Calculations with PBEsol in Quantum ESPRESSO 7.5 are used to answer one question: at which pressure does BN (zinc blende) reach a shear modulus of 401.86 GPa, within 0.70 GPa? Runs can only be made at 0, 2, 4, 6 and 8 GPa.

The search begins at 4 GPa, and this run gives 395.29 GPa. We are below the target so far. To learn which way to go, we calculate at 6 GPa as well, which gives 398.73 GPa. Following the straight line through the last two runs leads to about 7.8 GPa. So the next run is at 8 GPa, which yields 402.08 GPa. This is within the tolerance of the target, so the search ends after three runs.